Among 14 crystals of space group P-3m1, we look for a minimum direct gap of 1.4 eV, within 0.1 eV, by computing one candidate at a time with r2SCAN in the unnamed code. The following table collects the formation energy of each candidate as obtained in earlier calculations.

```
candidate,formation energy (eV/atom)
MgHfAl2O6,-3.17
Sr3MgNb2O9,-3.21
Ba3HfSn2O9,-2.88
CdPb2SeS2,-0.68
Cs2RbGe3I9,-1.04
CaCu2Se2,-0.97
SrMg2As2,-1.17
In2O3,-1.68
InAlN2,-0.58
Cd2PbSe2S,-0.67
Ba2CaZr3O9,-3.53
Ca2CdO3,-2.58
Ba3TiSn2O9,-2.78
La2ScAl3O9,-3.45
```

The choice of candidates follows a trend seen in earlier results for crystals of space group P-3m1. In these, a higher formation energy usually comes with a smaller minimum direct gap. For CdPb2SeS2, the first candidate, the calculation gives 1.1 eV. The value falls short of the target. We therefore choose CaCu2Se2, whose formation energy is lower at -0.97 eV/atom, and obtain 1.2 eV. From a straight line through the two most recent results, the target corresponds to a formation energy of about -1.55 eV/atom. The closest remaining crystal is In2O3 (-1.68 eV/atom), with a result of 1.3 eV. The value matches the target of 1.4 eV within the tolerance, so this crystal ends the search after three runs.